This search looks for the biaxial strain in the (010) plane that brings the volume per atom of LaYTa2O8 (P2) to 12.99 Å³, to within 0.03 Å³, using PBEsol calculations in VASP 6.6.1. The workflow accepts -2, -1, 0, +1 and +2 % as settings and no others.

Starting at 0 %, the run returns 12.85 Å³. It is known that stretching a crystal usually gives it more volume. As the value so far is too low, +2 % is the appropriate next setting. It yields 13.10 Å³. The last two runs define a straight line that meets the target at about +1.1 %. The nearest possible setting, +1 %, yields 12.97 Å³. This is within the tolerance of the target, and the search ends after three runs.